We look for a crystal with an effective electron mass of 0.393 mₑ, within 0.008 mₑ, among 10 crystals that contain bromine. Candidates are calculated one at a time with PBEsol, using Quantum ESPRESSO 7.5.

The table below lists the band gap of every candidate, taken from earlier calculations.

```
candidate	structure	band gap (eV)
KBr	CsCl type	4.0
K2BrCl	C2/m	4.6
Sr2CaAsBr3	P4/mmm	1.3
CaMgAsBr	Pmm2	1.0
RbCdBr3	cubic perovskite	0.7
BaNa4S2Br2	P4/mmm	2.1
CsPbBrCl2	P4/mmm	1.5
LiBr	wurtzite	4.8
Rb2TeBr6	Fm-3m	1.8
LiAg3Br4	Pm-3m	0.6
```

The selection is guided by a trend seen in earlier results for crystals that contain bromine: a larger band gap mostly comes with a larger effective electron mass.

First, Sr2CaAsBr3 is calculated, giving 0.381 mₑ. Since the value is too low, the next choice is CsPbBrCl2, with a larger band gap of 1.5 eV. The result is 0.201 mₑ. For CsPbBrCl2, the value moved away from the target rather than toward it. The band gap is therefore not all that counts, and the search goes on. Since the value is too low, the next choice is LiBr, with a larger band gap of 4.8 eV. The result is 0.395 mₑ. The result lies within the tolerance, which makes this the crystal the search set out to find.